### Searching crystals of three elements for a given bulk modulus

Among 11 crystals of three elements, we seek a bulk modulus of 133 GPa, allowing a deviation of 5 GPa. Calculations with PET-OMat-S in UPET proceed one candidate at a time.

The following table gives, for every candidate, the volume per atom known from earlier calculations.

| candidate | structure | volume per atom (Å³) |
|---|---|---|
| Zr3TaC4 | R-3m | 12.529 |
| Ti3MoSi4 | Pmm2 | 14.874 |
| MnCrP2 | P-3m1 | 12.451 |
| YCoS3 | cubic perovskite | 17.919 |
| HgCdSe2 | P-4m2 | 30.373 |
| Al5In3Au4 | P-42m | 20.667 |
| VAlSb | P3_112 | 16.985 |
| ZrTiSi2 | Pmmm | 16.483 |
| AlFeCo2 | Cmcm | 11.575 |
| Al4As3P | P6_3mc | 22.823 |
| TiAl2Ag | P4/mmm | 16.255 |

The choice of the next candidate follows a trend seen in earlier results for crystals of three elements: a larger volume per atom mostly comes with a lower bulk modulus.

For YCoS3, our first candidate, the calculation yields 90 GPa. We are below the target and move to Zr3TaC4, whose volume per atom of 12.529 Å³ is smaller. This gives 238 GPa. A linear estimate from the last two results places the target near a volume per atom of 16.353 Å³. We take TiAl2Ag, the closest of those left at 16.255 Å³, and obtain 105 GPa. A straight line through the last two results puts the target at a volume per atom of about 15.471 Å³. Among the remaining candidates, Ti3MoSi4 comes nearest (14.874 Å³), and it gives 150 GPa. After four runs, the search ends without a match. The results so far, together with the rule that guides the search, place the wanted crystal at a volume per atom between 14.874 Å³ and 16.255 Å³, but none of the untried candidates falls in that range. The closest result belongs to Ti3MoSi4, at 150 GPa.